We searched 9 crystals that contain beryllium for an effective hole mass of 0.35 mₑ within 0.01 mₑ, calculating one candidate at a time with PBEsol in GPAW 26.7.0 with local orbitals. From earlier calculations, the candidates have the following minimum direct gaps:

```
candidate,structure,minimum direct gap (eV)
ZnBeS2,P-4m2,3.20
Zn2BeSeS2,P3m1,1.93
LiBeSb,P4/nmm,0.75
BeS,zinc blende,5.71
BeCdSeS,P3m1,0.95
ZnBeS2,P3m1,3.14
BeCd2Te2S,I-4m2,0.95
BeCd2Se3,I-4m2,1.02
Be3CdSe3S,R3m,2.65
```

The choice is guided by earlier results for crystals that contain beryllium: where the minimum direct gap is larger, the effective hole mass is mostly larger.

For BeCd2Se3, the first candidate, the result is 0.23 mₑ. Since the value is too low, we pick Be3CdSe3S with its larger minimum direct gap (2.65 eV) and obtain 0.46 mₑ. The last two results, joined by a straight line, suggest a minimum direct gap of roughly 1.87 eV. The remaining candidate nearest to it, Zn2BeSeS2 at 1.93 eV, yields 0.35 mₑ. This lies close enough to the target of 0.35 mₑ, which makes this crystal the answer.